This search goes through 10 crystals of space group P3m1 that contain antimony looking for a minimum optical phonon frequency of 28.7 cm⁻¹, within 1.0 cm⁻¹. We run LDA in VASP 6.6.1 on one candidate at a time.

The table below collects the bulk modulus of each candidate, taken from earlier calculations.

| candidate | bulk modulus (GPa) |
|---|---|
| B6Sb5P | 117.14 |
| GaInSbAs | 57.61 |
| B3SbAsP | 137.67 |
| Ga3SbAsP | 70.28 |
| GaInSb2 | 49.89 |
| AlGaSbP | 69.54 |
| Al3SbAsP | 70.35 |
| Al2GaSbP2 | 72.52 |
| GaAlSb2 | 55.67 |
| In3SbP2 | 59.67 |

Earlier results for crystals of space group P3m1 that contain antimony show that those with a higher bulk modulus mostly have a higher minimum optical phonon frequency. We use this to guide the choice.

First up is Al2GaSbP2, with a minimum optical phonon frequency of 54.2 cm⁻¹. Too high. Going to a lower bulk modulus, we tried GaInSb2 (49.89 GPa) and got 28.1 cm⁻¹. So this is the crystal we were looking for, and the search ends after two runs.